This search looks among 13 crystals that contain zinc for a shear modulus of 103.43 GPa within 1.00 GPa. Each candidate is calculated in turn with PET-OMAD-S in UPET 0.3.1.

Listed here is volume per atom for the candidates, as found in earlier calculations.

| candidate | structure | volume per atom (Å³) |
|---|---|---|
| ZnCd3Se4 | P-43m | 26.6 |
| MgZn2CdS4 | P3m1 | 21.4 |
| Mg3ZnSe4 | R-3m | 19.8 |
| MgZnAl4O8 | F-43m | 9.5 |
| ZnSnP2 | I-42d | 22.3 |
| Mg3ZnHg2Se6 | P3m1 | 26.4 |
| Zn3Be2TeS4 | R3m | 18.8 |
| Li2ZnSnS4 | I-42m | 20.7 |
| ZnO | zinc blende | 11.8 |
| Zn3CdO4 | P3m1 | 12.8 |
| ZnCu2SiSe4 | I-42m | 20.7 |
| Mg3ZnTe4 | P-43m | 32.0 |
| Zn4TeS3 | P-43m | 21.3 |

Guiding the choice is a rule from earlier results for crystals that contain zinc: as volume per atom rises, shear modulus mostly falls.

The search begins with ZnSnP2, which gives 35.94 GPa. Too low. Next is MgZnAl4O8, whose volume per atom of 9.5 Å³ is smaller, with a result of 103.38 GPa. The search is complete after two runs, since this crystal meets the target.